For SiC (zinc blende), the question is which pressure brings the density to 3.24 g/cm³, within 0.01 g/cm³. This is answered by calculations with PBE in VASP. Runs are limited to 0, 2.5, 5, 7.5 and 10 GPa, and no intermediate settings are available.

The initial calculation at 10 GPa yields 3.31 g/cm³.
Physically, pressure raises the density. As the value so far is too high, the next run was made with 5 GPa, which yields 3.24 g/cm³.
This lies within the tolerance, and the search is complete after two runs in total.